The task is to pick from 15 crystals that contain germanium the one whose band gap is 0.68 eV, to within 0.07 eV. Each candidate in turn is calculated with PBE, using FLEUR. The mean atomic mass is already known for each candidate.

| candidate | structure | mean atomic mass (u) |
|---|---|---|
| FeGe | NiAs type | 64 |
| ZnGeN2 | R-3m | 42 |
| SiGe | P6_3mc | 50 |
| Ge2SnN4 | R3m | 46 |
| CeNi4Ge | Cmmm | 75 |
| Cs2Ge2Br3Cl3 | P-4m2 | 76 |
| Mg10GeBi | C2 | 44 |
| CoMoGe | P-62m | 76 |
| GeSn2Te2Se | P3m1 | 107 |
| Si2GeC3 | P6_3mc | 27 |
| TiGe3O8 | C2/m | 33 |
| SiGe3 | P-4m2 | 61 |
| NiPtSiGe | P2_1 | 89 |
| Pd3Pt5Si4Ge4 | Cm | 106 |
| GePbSeS | P4/mmm | 98 |

In crystals that contain germanium, a higher mean atomic mass tends to come with a smaller band gap. Earlier results show this, and it steers the next pick.

Mg10GeBi is tried first. Its band gap is 0.00 eV. The value is too low. Next comes TiGe3O8, whose mean atomic mass is lower, at 33 u. It gives 1.65 eV. With a straight line through the last two results, we expect the target near a mean atomic mass of 39 u. We take ZnGeN2 (42 u) and get 0.69 eV. This crystal fits. No further candidate is needed.